There are 12 crystals that contain germanium to choose from. We want one whose formation energy is -1.57 eV/atom, within 0.10 eV/atom, and we calculate one candidate at a time with MACE-MPA-0 in MACE 0.3.16. Earlier calculations give the volume per atom of each candidate. The table below lists these values.

\begin{tabular}{lr}
\hline
candidate & volume per atom (Å³) \\
\hline
HfSi2GeO8 (Imm2) & 9.6 \\
Pd2IrRuGe2 (P4/nmm) & 15.8 \\
ZrGeO4 (I4\_1/a) & 10.9 \\
Ru4SiGe (Pmn2\_1) & 13.6 \\
Ag2GePbS4 (Ama2) & 23.1 \\
Ta2Mo2Si5Ge3 (Amm2) & 14.6 \\
Pt2SiGe (Cm) & 16.0 \\
GePb2Se2S (Immm) & 26.9 \\
Cu2GeSe3 (Imm2) & 22.2 \\
Co2Ni2SiGe (P-6m2) & 11.2 \\
SiGe2Pb3 (P3m1) & 31.3 \\
ZnCdGeO4 (Pmma) & 12.2 \\
\hline
\end{tabular}

In earlier results for crystals that contain germanium, crystals with a larger volume per atom mostly show a higher formation energy. The choice of candidate follows this trend. The search opens with Ta2Mo2Si5Ge3, whose formation energy turns out to be -0.31 eV/atom. The value is above the target. We therefore choose HfSi2GeO8, which has a smaller volume per atom of 9.6 Å³, and obtain -2.65 eV/atom. From the last two points, a straight line gives a volume per atom of about 11.9 Å³ for the target. We pick ZnCdGeO4, whose volume per atom of 12.2 Å³ is nearest, and obtain -1.50 eV/atom. This is within the tolerance of the target, so this crystal is the one we were looking for.